A target mean nearest-neighbour distance for Pt3Ge2 (Cmcm): search over the share of Ge replaced by Si

For Pt3Ge2 (Cmcm), a mean nearest-neighbour distance of 2.4836 Å is wanted, within 0.0020 Å. The share of Ge replaced by Si that gives it is found from PBEsol calculations in GPAW. Only the settings 0, 25, 50, 75 and 100 % are available for runs.

The search is started at 25 %. The result is 2.5491 Å. This is too high. From one run, the direction is not known. So a second run is made at 75 %. It gives 2.4873 Å. The step went the right way. It fell short, so 100 % is taken next. It gives 2.4833 Å. The tolerance is met, so no further runs are needed.